## Which of the crystals of space group P6/mmm has the wanted volume per atom

Which of 12 crystals of space group P6/mmm has a volume per atom of 9.513 Å³, within 0.400 Å³? The volume per atom is calculated for one candidate at a time with PBEsol in the unnamed plane-wave code.

Below, the candidates are listed together with their mean atomic mass, which is known beforehand.

| candidate | mean atomic mass (u) |
|---|---|
| CaPd5 | 95 |
| W | 184 |
| YCu5 | 68 |
| YPt6B2 | 142 |
| LaTiPb4 | 169 |
| YC2 | 38 |
| VCo6Ge6 | 65 |
| NaAg2 | 80 |
| GaRu3Ge2 | 86 |
| ZrC2 | 38 |
| CrB2 | 25 |
| SrZn3Cu2 | 68 |

To decide which candidate to try, we use what is known about crystals of space group P6/mmm. Earlier results show that those with a higher mean atomic mass mostly have a larger volume per atom.

The first candidate is CaPd5. Its volume per atom comes out as 17.493 Å³. This is too high, so the next candidate should have a lower mean atomic mass. We take CrB2, whose mean atomic mass is 25 u. It gives 7.392 Å³. The result is below the target. The next choice is a crystal with a higher mean atomic mass: ZrC2, at 38 u. It gives 9.394 Å³. This matches the target of 9.513 Å³ within the tolerance, so this crystal is the one we are looking for.